**Selecting crystals of space group P4/mmm by their formation energy: a worked example**

Which of 10 crystals of space group P4/mmm has a formation energy of -1.8327 eV/atom, within 0.0900 eV/atom? The formation energy is calculated for one candidate at a time with PBEsol in VASP 6.6.1. The mean atomic mass is known for all candidates and is given below.

| candidate | mean atomic mass (u) |
|---|---|
| TiNbRu6 | 93.4 |
| Co2NiSn | 73.8 |
| BaMn2SnO6 | 46.2 |
| TiWN2 | 64.9 |
| Ca2MnZnO6 | 29.6 |
| Ca2ScBiO6 | 43.0 |
| TiIn | 81.3 |
| K2NbBiO6 | 47.6 |
| Ba2TaBiO6 | 76.1 |
| LuIn2Pt | 149.9 |

Earlier results for crystals of space group P4/mmm show that those with a higher mean atomic mass mostly have a higher formation energy. This rule guides the choice of the next candidate.

The first calculation is for TiIn and gives -0.2198 eV/atom. The result is above the target. The next choice is a crystal with a lower mean atomic mass: Ca2MnZnO6, at 29.6 u. It gives -1.9434 eV/atom. Linear estimate: a mean atomic mass of about 32.9 u. Nearest candidate left: Ca2ScBiO6, with 43.0 u. Result: -2.3333 eV/atom. Here the rule of thumb fails. The result for Ca2ScBiO6 moved away from the target, so the mean atomic mass is not the whole story. We keep searching. To raise the result, we choose a higher mean atomic mass. The candidate Co2NiSn (73.8 u) gives -0.0054 eV/atom. From the last two results, a straight line points to a mean atomic mass near 49.6 u. K2NbBiO6 is nearest among those left, with 47.6 u, and gives -1.8892 eV/atom. This result is within the tolerance, so this is the crystal being sought.